The density of GaCo (CsCl type) as a function of the biaxial strain in the (111) plane

Using the unnamed code with r2SCAN, runs at several settings were made to find the biaxial strain in the (111) plane at which the density of GaCo (CsCl type) is 9.112 g/cm³, within 0.020 g/cm³. Only the settings -1.5, -0.75, 0, +0.75 and +1.5 % were available for the runs.

I started with a run at +0.75 %, which gives 9.193 g/cm³. Physics gives a clear hint here: stretching a crystal usually lowers its density. With the value too high, the next setting to try was +1.5 %, and it produced 9.098 g/cm³. This value is sufficiently close to the target, and so no further runs were needed. From interpolation between the runs, the setting that gives exactly 9.112 g/cm³ is about +1.389 %.